The question is at which pressure the lattice parameter b of AlGa2InO6 (Cm) reaches 3.058 Å, within 0.006 Å. I answered it with PBE calculations in VASP 6.6.1. For this one, runs can be done at 0, 3, 6, 9 and 12 GPa and nowhere in between.

At 0 GPa the result is 3.130 Å. At this point the result is too high. The physics helps here: pressure usually shortens the lattice parameters. So 6 GPa is the sensible next step, and it returns 3.056 Å. The result is within the tolerance around the target, which ends the search after two runs.